We want to find the biaxial strain in the (0001) plane at which the mean nearest-neighbour distance of Ge4PbTe2Se3 (R3m) reaches 2.7978 Å, within 0.0020 Å. To answer this, we run SevenNet-0 calculations in SevenNet 0.13.0. The settings open to us are limited to -1.2, 0, +1.2 and +2.4 %, so only these can be considered.

We begin at -1.2 %, which gives 2.7845 Å.

We know that stretching a crystal usually moves its atoms apart. With the current value too low, this points to +1.2 % as the next setting, and the run there gives 2.8122 Å.

A straight line through the last two runs reaches the target at about 0.0 %. The nearest setting available is 0 %, which gives 2.7980 Å.

This value is close enough to the target, so the search is finished.